**Tuning the band gap of SnSeS (P3m1) by biaxial strain in the (0001) plane**

Aim: to find the biaxial strain in the (0001) plane at which the band gap of SnSeS (P3m1) reaches 2.061 eV, within 0.007 eV. Method: PBE0 calculations in PySCF 2.15.1. No relaxation was performed at this stage. The structures had already been relaxed with PBE+D3(BJ). The protocol allows calculations at -0.5, 0, +0.5 and +1 % and at no intermediate or further settings.

An initial run at 0 % returns 2.077 eV. With the result above the target and only one point available, a probe at +1 % follows and yields 2.020 eV. Estimate (straight line through the last two runs): about +0.28 %. Next run at +0.5 %, nearest available. Result: 2.043 eV. The target of 2.061 eV falls between the results for 0 % and +0.5 %, which are neighbouring settings, and no available setting lies between them. Both results miss the tolerance. The better of the two is 0 %, with 2.077 eV, and a straight-line estimate puts the target at about +0.24 %.